Goal: find the biaxial strain in the (001) plane at which the volume per atom of Hg3Bi2S2Cl8 (C2/m) reaches 26.128 Å³, within 0.040 Å³. Calculations with r2SCAN+D3(BJ) in VASP 6.6.1 answer this. The settings open to us are limited to -3, -2, -1 and 0 %.

The first run, at -1 %, gives 26.399 Å³. Stretching a crystal usually gives it more volume. With the current value too high, that points to -2 %, which gives 26.151 Å³. With 26.151 Å³ at -2 %, the search ends after two runs.